## Search among crystals that contain tin for a specified value of the band gap

Among 8 crystals that contain tin, the one with a band gap of 0.305 eV, within 0.070 eV, is sought. The band gap is calculated for one candidate at a time with LDA in Quantum ESPRESSO. The structures used here were obtained from a previous relaxation with PBEsol.

The mean atomic mass of each candidate is already known and is listed in the following table.

```
candidate           structure  mean atomic mass (u)
ZrHf2SnO8                C2/m                  57.9
Sn4Se3S5                   Cm                  72.7
BaSnO3       cubic perovskite                  60.8
MnCoSn2               Heusler                  87.8
InCu3Au3Sn               Pmm2                 126.9
Pt3Sn2IN                  R3m                 137.7
Ge4SnTe2Se3               R3m                  90.1
HfSn3O6                P4/mmm                  63.1
```

Earlier results for crystals that contain tin show that those with a higher mean atomic mass mostly have a smaller band gap. This was used to guide the choice of candidates. For MnCoSn2, the first candidate, the band gap is calculated to be 0.000 eV. This result is too low, so a crystal with a lower mean atomic mass is taken next: Sn4Se3S5, with a mean atomic mass of 72.7 u. It gives 0.340 eV. This is within the tolerance of the target, 0.305 eV, and this crystal is therefore identified as the one sought. The search ended after two runs.